Finding among films that contain zinc a crystal with a target surface energy

Using PET-OMAD-S+D3(BJ) in UPET, we calculated the surface energy of one candidate at a time, looking among 11 films that contain zinc for a value of 0.71 J/m² within 0.05 J/m². From earlier calculations, the mean nearest-neighbour distance was available for all candidates, as shown here.

| candidate | crystal structure | film | mean nearest-neighbour distance (Å) |
|---|---|---|---|
| ZnCdTeSe(11-20) | P3m1 | 4.3 Å | 2.477 |
| MgZnSeS(11-20) | R3m | 8.1 Å | 2.341 |
| ZnSe(11-20) | wurtzite | 6.0 Å | 2.379 |
| Zn5TeSeS3(010) | Imm2 | 3.9 Å | 2.296 |
| Ta2ZnO6(001) | C2 | 17.5 Å | 1.869 |
| K4ZnAs2(11-20) | R-3m | 8.5 Å | 2.796 |
| Mg3ZnO4(11-20) | R-3m | 7.5 Å | 2.032 |
| Zn4CdTe2Se3(11-20) | R3m | 6.2 Å | 2.465 |
| ZnCdHgS3(010) | Imm2 | 4.0 Å | 2.346 |
| MgZnCd2S4(010) | Cm | 8.0 Å | 2.355 |
| ZnSiN2(11-20) | R3m | 6.1 Å | 1.745 |

The choice was guided by earlier results for films that contain zinc: among them, a larger mean nearest-neighbour distance mostly came with a lower surface energy.

Starting with ZnCdTeSe(11-20), we found a surface energy of 0.39 J/m².

The last value fell short of the target, so ZnCdHgS3(010), with its smaller mean nearest-neighbour distance of 2.346 Å, was calculated next, giving 0.53 J/m².

The linear estimate from the last two runs was a mean nearest-neighbour distance of about 2.178 Å. Among the crystals left, Zn5TeSeS3(010), at 2.296 Å, was nearest, and its calculation gave 0.59 J/m².

The value lay below the target, so the search moved to a smaller mean nearest-neighbour distance. For Mg3ZnO4(11-20), with 2.032 Å, the calculation gave 2.65 J/m².

The search was closed after four runs. Based on what had been computed and on the rule that steered the choice of candidates, a mean nearest-neighbour distance between 2.032 Å and 2.296 Å was expected for the wanted crystal. No untried candidate fell between those bounds. The result nearest to the goal was 0.59 J/m², obtained for Zn5TeSeS3(010).